Screening crystals of space group R-3m by their bulk modulus

We want a crystal with a bulk modulus of 30 GPa, give or take 3 GPa, from a set of 11 crystals of space group R-3m. Each candidate gets its own PBEsol calculation in SIESTA.

Here is the mean nearest-neighbour distance of each candidate, from earlier calculations.

| candidate | mean nearest-neighbour distance (Å) |
|---|---|
| Pb2SeS | 3.001 |
| Ge2SeS | 2.733 |
| Ba2PI | 3.285 |
| Li4IN | 2.169 |
| Sn2SeS | 2.922 |
| ScAlN2 | 2.116 |
| Ag2BrCl | 2.767 |
| Ca2PCl | 2.853 |
| CuBiO2 | 1.958 |
| LiInO2 | 2.220 |
| Ca2PBr | 2.892 |

In earlier results for crystals of space group R-3m, the bulk modulus was mostly lower where the mean nearest-neighbour distance was larger. This helps decide which candidate to try. First up is Ge2SeS, with a bulk modulus of 67 GPa. The last result sits above the target. Next comes Pb2SeS, with its larger mean nearest-neighbour distance of 3.001 Å, and it gives 57 GPa. The result is too high. We move to Ba2PI, whose mean nearest-neighbour distance is larger at 3.285 Å, and get 31 GPa. That fits the target of 30 GPa. The crystal is found after three runs.